The target is a longitudinal speed of sound of 5.29 km/s, with a tolerance of 0.20 km/s. The candidates are 10 crystals of space group P3m1 that contain silicon. The longitudinal speed of sound comes from PBEsol calculations in Quantum ESPRESSO, one crystal at a time. The table below gives the known mean atomic mass of every candidate.

```
candidate  mean atomic mass (u)
Si5Sn                        43
CaGaSiH                      35
Si3Ge                        39
BaAlSiH                      48
ZrNbSi                       71
SrAlSiH                      36
Si4SnC5                      29
TiSi3C4                      23
CaAlSiH                      24
ZnSiN2                       30
```

For crystals of space group P3m1 that contain silicon, the longitudinal speed of sound mostly falls as the mean atomic mass rises. Earlier results show this. The choice of the next candidate follows it.

The search starts with SrAlSiH. The result is 5.89 km/s. Above the target. The search turns to Si5Sn, whose mean atomic mass is 43 u, a higher value. Its result is 6.58 km/s. The result for Si5Sn moved away from the target, against the rule of thumb. The mean atomic mass is not all that counts. To lower the result, we chose BaAlSiH, whose mean atomic mass is higher (48 u). This gives 5.25 km/s. This crystal is the match. The search took three runs.